This search concerns SnPb4Se5 (R-3m). We want its mean nearest-neighbour distance to come to 3.0292 Å, within 0.0007 Å, by choosing the biaxial strain in the (0001) plane. Each setting is calculated with PET-OMAD-S in UPET. Only a fixed set of settings is available. These are -1, -0.5, 0, +0.5 and +1 %.

We begin with −1 %. This gives 3.0219 Å. The last result was too low. The next step follows from the fact that stretching a crystal usually moves its atoms apart. We therefore try 0 %. The run gives 3.0295 Å. This value is close enough to the target. No further runs are needed. By interpolation between the runs, the value 3.0292 Å lies at about −0.039 %.